Searching among crystals that contain aluminium for a prescribed cohesive energy

Which of 9 crystals that contain aluminium has a cohesive energy of 4.81 eV/atom, within 0.10 eV/atom? We calculate the cohesive energy one candidate at a time with RPA@HF in VASP. All structures had been relaxed with r2SCAN prior to these calculations.

Known values of mean atomic mass for the candidates are as follows.

| candidate | mean atomic mass (u) |
|---|---|
| AlSb (wurtzite) | 74.37 |
| AlSb (P4_2/mnm) | 74.37 |
| AlN (rock salt) | 20.49 |
| BeAl2SiN4 (I-42m) | 18.39 |
| LiAlTe2 (P3m1) | 72.28 |
| InAlN2 (P-4m2) | 42.45 |
| BeAl2SiP4 (I-42m) | 26.87 |
| AlInAsP (P3m1) | 61.92 |
| ZnAlSbSe (R3m) | 73.27 |

Earlier results for crystals that contain aluminium show that a higher mean atomic mass mostly goes with a lower cohesive energy, which guides the choice of candidates. First, ZnAlSbSe is calculated, yielding 2.84 eV/atom. To raise the result, the search moves to a lower mean atomic mass with BeAl2SiP4 (26.87 u), which gives 3.93 eV/atom. This is too low, so a crystal with a lower mean atomic mass follows: BeAl2SiN4, with 18.39 u. It gives 5.47 eV/atom. Drawing a straight line through the last two results suggests a mean atomic mass near 22.02 u. The nearest remaining candidate is AlN (20.49 u), giving 5.30 eV/atom. No remaining candidate has a mean atomic mass in the expected range of 20.49 u to 26.87 u, a range that follows from the results and the search rule together. The search therefore stops after four runs. The closest result is 5.30 eV/atom, for AlN.